At which biaxial strain in the (0001) plane does the density of GaGe2SbTe5 (P3m1) reach 6.68 g/cm³, within 0.01 g/cm³? Calculations with LDA in CP2K answer this. The settings available for runs are -0.5, 0, +0.5 and +1 %, and no others.

First run: at +1 %, the value is 6.60 g/cm³. The current value is too low. The next setting follows from physics, because stretching a crystal usually lowers its density. We choose 0 %. It yields 6.65 g/cm³.

A straight line through the two latest points suggests −0.60 %. Running at −0.5 %, as close as the settings allow, gives 6.68 g/cm³. This is close enough to the target of 6.68 g/cm³. The search is complete.